We're looking among 11 crystals of two elements for one with a band gap of 0.76 eV, to within 0.03 eV. We work through them one by one, using PBE+D2 in ABINIT. Before any of this, the crystal structures were relaxed using PBE+D3(BJ).

Here's the mean atomic mass of each candidate, which we already know:

| candidate | structure | mean atomic mass (u) |
|---|---|---|
| MoSe2 | P6_3/mmc | 84.6 |
| GaS | P6_3/mmc | 50.9 |
| GaS | P6_3mc | 50.9 |
| ZnO | wurtzite | 40.7 |
| GaS | P-6m2 | 50.9 |
| ZnO | rock salt | 40.7 |
| MoS2 | R3m | 53.4 |
| Sb2Te3 | R-3m | 125.3 |
| MoS2 | P6_3/mmc | 53.4 |
| ZnO | P4_2/mnm | 40.7 |
| ZnO | P6_3/mmc | 40.7 |

For crystals of two elements, a higher mean atomic mass has mostly gone with a smaller band gap in earlier results, so that's a useful guide here.

We start with ZnO (rock salt), and its band gap comes out at 0.92 eV.

Since the result is above the target, we pick GaS (P6_3/mmc) with its higher mean atomic mass of 50.9 u. That gives 1.53 eV.

So GaS (P6_3/mmc) took us further from the target, even though mean atomic mass said otherwise. Mean atomic mass is only a rough guide, and the search continues. Since the result is above the target, we pick MoSe2 with its higher mean atomic mass of 84.6 u. That gives 0.72 eV.

Since the result is below the target, we pick MoS2 (R3m) with its lower mean atomic mass of 53.4 u. That gives 0.75 eV.

This one meets the target of 0.76 eV within the tolerance, which makes it the crystal we were after.